## Searching films with (100) faces that contain palladium for a target work function

Among 15 films with (100) faces that contain palladium, the one with a work function of 4.743 eV, within 0.060 eV, is sought. The work function is calculated for one candidate at a time, with PBEsol in Quantum ESPRESSO.

Values of mean nearest-neighbour distance from earlier calculations are available for all candidates. They are shown here.

| candidate | crystal structure | film | mean nearest-neighbour distance (Å) |
|---|---|---|---|
| NiPdGe2(100) | Pmn2_1 | 5.3 Å | 2.35 |
| Pd2SiGe(100) | Pmn2_1 | 6.9 Å | 2.41 |
| PdF4(100) | I4_1md | 9.9 Å | 1.90 |
| SrPd2Ge2(100) | I4/mmm | 6.6 Å | 2.61 |
| CoAu3Pd(100) | – | 8 Å, Co at the surface | 2.64 |
| PdPtSi2(100) | Pmn2_1 | 3.6 Å | 2.41 |
| CaPd2Si2(100) | I4/mmm | 8.3 Å | 2.52 |
| Sr2AlPd2(100) | Fdd2 | 10.2 Å | 2.71 |
| NiPdSi2(100) | Pmn2_1 | 6.8 Å | 2.28 |
| Li4NiPdAs4(100) | C2/m | 12.6 Å | 2.51 |
| VPd3(100) | I4/mmm | 3.8 Å | 2.51 |
| Co6Pd(100) | C2/m | 3.9 Å | 2.32 |
| SrFePdGe2(100) | I-4m2 | 6.4 Å | 2.55 |
| PdSn(100) | Pnma | 12.3 Å | 2.67 |
| PdSi(100) | Pnma | 8.3 Å | 2.40 |

Earlier results for films with (100) faces that contain palladium show that those with a larger mean nearest-neighbour distance mostly have a smaller work function. This is used to guide the choice.

The search begins with Li4NiPdAs4(100). It gives 3.366 eV.

The result is too low. A smaller mean nearest-neighbour distance is therefore sought. NiPdSi2(100) is chosen (2.28 Å), and it gives 4.724 eV.

This is the crystal that was looked for, and the search ends.